Nb3Sn (Cu3Au type): reaching a set mean nearest-neighbour distance by adjusting shear strain between [001] and [110]

I am looking for the shear strain between [001] and [110] at which the mean nearest-neighbour distance of Nb3Sn (Cu3Au type) comes to 2.972 Å (within 0.002 Å), using PBE in CP2K 2026.2. For this question I am limited to the settings 0, +1.2, +2.4 and +3.6 %, and I cannot place runs between them.

I started at 0 %, which gives 2.996 Å. Since the first value, taken at one end of the available settings, was too high, the remaining candidates all lie on a single side. Next comes +2.4 %, and it gives 2.971 Å.

This meets the target within the tolerance, so I concluded the search after two runs. The runs, interpolated, give about +2.30 % as the setting for exactly 2.972 Å.